# How the thickness of a film with (111) faces sets the density of states near the Fermi level of TaCo3 (Cu3Au type)

Our target is a density of states near the Fermi level of 1.89 states/eV per atom for TaCo3 (Cu3Au type), within 0.03 states/eV per atom, and the setting to vary is the thickness of a film with (111) faces. Each run is a PBEsol calculation in GPAW. Any answer has to come from a short list, since runs are available at 4.1, 6.2, 8.3 and 10.4 Å and nowhere in between.

We begin at 8.3 Å, which yields 1.60 states/eV per atom.

Too low, then. Since one result says nothing about the direction of change, a further run follows at 4.1 Å, producing 1.91 states/eV per atom.

The result is within the tolerance, so the search finishes after two runs.